Question: at which pressure does the volume per atom of HfTi2CN2 (Immm) reach 9.69 Å³, within 0.03 Å³? Calculations with PET-OMAD-S in UPET 0.3.1 are used to find out. Calculations are limited to 0, 4, 8, 12 and 16 GPa.

The first setting tried is 12 GPa, which gives 9.84 Å³. So far the value is too high. Known from physics: pressure lowers the volume per atom. Next run uses 16 GPa and gives 9.70 Å³. That is within the tolerance of the target, so the search stops here.